The task is to determine the biaxial strain in the (001) plane at which the density of BPO4 (I-4) reaches 2.66 g/cm³, within 0.01 g/cm³. This is addressed by calculations with PET-OMat-S in UPET 0.3.1. Only the following settings can be evaluated: -3, -2, -1 and 0 %.

A first calculation at −3 % yields 2.78 g/cm³. With the result too high, the next setting is chosen on the side indicated by physics: stretching a crystal usually lowers its density. The run at −2 % returns 2.74 g/cm³. The linear estimate based on the last two runs is approximately 0.0 %. The closest setting that can be used is 0 %, and it yields 2.66 g/cm³. The result agrees with the target of 2.66 g/cm³ within the tolerance, so no further runs are needed.